We look for a crystal among 11 crystals of space group P6_3/mmc whose maximum atomic spin moment is 1.55 μB, to within 0.10 μB. Each candidate is calculated separately with LDA, using FLEUR MaX-R8.1. We took the crystal structures from an earlier relaxation with PBE. The following table gives, for each candidate, the density of states near the Fermi level as found in earlier calculations.

```
candidate  DOS within 0.2 eV of the Fermi level (states/eV per atom)
Co                                                             0.981
TiCuBi                                                         1.245
MnInPt                                                         0.654
CsCuCl3                                                        1.294
Mn3Sn                                                          1.281
CsCoCl3                                                        0.916
GaRu3                                                          1.487
Fe3Sn                                                          0.748
MnGaPt                                                         0.663
FeSi                                                           1.256
MnPtGe                                                         0.703
```

Earlier results for crystals of space group P6_3/mmc show that those with a higher density of states near the Fermi level mostly have a smaller maximum atomic spin moment. This guides the choice of the next candidate.

We start with GaRu3 and obtain a maximum atomic spin moment of 0.00 μB.

Since we are below the target, we move to a lower density of states near the Fermi level. TiCuBi, at 1.245 states/eV per atom, gives 0.37 μB.

Too low. The next candidate should have a lower density of states near the Fermi level, so we take CsCoCl3, whose density of states near the Fermi level is 0.916 states/eV per atom. Result: 2.45 μB.

Joining the two latest results by a straight line, we expect the target near a density of states near the Fermi level of 1.058 states/eV per atom. We take Co, whose density of states near the Fermi level of 0.981 states/eV per atom is nearest, and obtain 1.64 μB.

Hence this crystal is the one we set out to find, and the search ends.